For AlB3N4 (Imm2), the task is to tune the pressure until the band gap is 2.00 eV, within 0.03 eV. Each setting is calculated with PBE+D4 in the unnamed plane-wave code. We can run the calculation at 0, 2, 4 and 6 GPa, but not at settings between these values.

A first run at 0 GPa yields 2.26 eV. The first run already used the setting at the end of the range, and its value came out too high. Only settings on one side remain, so the next run used 4 GPa, which gave 1.83 eV. Drawing a straight line through the last two results puts the target at roughly 2.4 GPa. The next run was therefore at 2 GPa, the nearest available setting, and gives 2.01 eV. This lies close enough to the target value of 2.00 eV, so no further runs are needed.